**Screening of crystals that contain aluminium for a given minimum direct gap**

Calculations with revPBE+D3(BJ) in GPAW were used to find which of 9 crystals that contain aluminium has a minimum direct gap of 0.340 eV, within 0.080 eV. We calculated one candidate at a time. All structures were first relaxed with PBE, a method other than the one used here. The table below gives the known mean atomic mass for each candidate.

| candidate | structure | mean atomic mass (u) |
|---|---|---|
| Al4GaBN6 | Cm | 22.7 |
| LuAlGa2S6 | R3 | 53.4 |
| LuAlGa2Se6 | R3 | 81.5 |
| AlGa2P3 | C222 | 43.2 |
| Al2In2AsP3 | Amm2 | 56.4 |
| LuAlGa2O6 | R3 | 43.7 |
| Al2GaInS6 | R3 | 43.1 |
| GaAlP2 | P3m1 | 39.7 |
| Ga3AlN4 | P3m1 | 36.5 |

The search is guided by a trend seen in earlier results for crystals that contain aluminium. In these, a higher mean atomic mass is mostly accompanied by a smaller minimum direct gap.

For the first candidate, AlGa2P3, the minimum direct gap came out as 1.794 eV. The value was too high. The next candidate, Al2In2AsP3, has a higher mean atomic mass of 56.4 u, and it gave 1.318 eV. Since the value was above the target, we chose a crystal with a higher mean atomic mass. The choice was LuAlGa2Se6, at 81.5 u, which gave 0.350 eV. It is therefore the crystal that was looked for. The search required three runs.